We search 11 crystals of space group P4/mmm for an elastic constant C12 of 91 GPa, allowing 4 GPa. The elastic constant C12 of each candidate is computed separately with PET-MAD-S 1.6 in UPET.

The table lists the volume per atom for each candidate, taken from earlier calculations.

```
candidate  volume per atom (Å³)
LaYP2                      25.4
CuIr2W                     14.0
Sn2SN                      19.1
Pb2SbI                     35.2
Sc2CN                      12.0
Rb2ClF                     30.5
NbAl6W                     15.2
Hf2SeSCl4                  31.3
MgZn3Bi2S                  25.5
K2TaBiO6                   13.7
YScN2                      13.1
```

For crystals of space group P4/mmm, earlier results link a larger volume per atom to a lower elastic constant C12 in most cases. Candidates are picked with this in mind.

The first candidate is Hf2SeSCl4, and its elastic constant C12 comes out as 13 GPa. The value is short of the target, so we pick NbAl6W, whose volume per atom is smaller at 15.2 Å³. The calculation gives 140 GPa. Linear estimate from the last two results: a volume per atom of about 21.4 Å³. The nearest remaining candidate, Sn2SN at 19.1 Å³, gives 71 GPa. The search ends without a match. From the results so far and the rule that guided the search, the wanted crystal should have a volume per atom between 15.2 Å³ and 19.1 Å³, but none of the untried candidates lies in that range. The closest result was that of Sn2SN, at 71 GPa.